**Finding among crystals that contain fluorine a crystal with a target band gap**

Out of 15 crystals that contain fluorine, the aim was to find one with a band gap of 5.0 eV, allowing 0.2 eV. Candidates were calculated one after another with r2SCAN+rVV10 in VASP. The structures used here had first been relaxed with a different method, PBE+D3(BJ). The table below listed the candidates with their mean atomic mass, which was known before the search began.

| candidate | structure | mean atomic mass (u) |
|---|---|---|
| NbF5 | I4/m | 31.3 |
| TaSbF8 | Cmmm | 45.5 |
| GaAuF4 | Cmmm | 57.1 |
| ZnPbF6 | P4/mmm | 48.3 |
| CdF2 | rutile | 50.1 |
| BiF5 | I4/m | 50.7 |
| TaBiF8 | Cmmm | 54.2 |
| WPF | P-6m2 | 77.9 |
| LuAgPF | R3m | 83.2 |
| AgF2 | Pbca | 48.6 |
| TaSbAs2F2 | P-6m2 | 81.8 |
| NbSbAs2F2 | P-6m2 | 67.1 |
| Au2IF | Amm2 | 135.0 |
| MgF2 | rutile | 20.8 |
| SbOF | P2_1/c | 52.3 |

Among crystals that contain fluorine, earlier results showed that the band gap was mostly smaller where the mean atomic mass was higher. The search followed this trend.

We began with SbOF and obtained 3.3 eV. The value lay below the target, so the search moved to a lower mean atomic mass. For NbF5, with 31.3 u, the calculation gave 4.9 eV. This crystal met the target within the tolerance, and the search ended after two runs.